Calculations with PBEsol (VASP 6.6.1) are used to find the thickness of a film with (110) faces that brings the net spin moment per atom of FePt (P4/mmm) to 1.676 μB, within 0.004 μB. Calculations are available only at the following settings: 5.7, 7.6, 9.5 and 11.4 Å.

At 11.4 Å, the initial calculation yields 1.640 μB.

An extreme setting was tried first. Its result was too low, which leaves only the settings on one side of it. Of these, 7.6 Å is run next and gives 1.677 μB.

The target of 1.676 μB is thus reached within tolerance after two runs.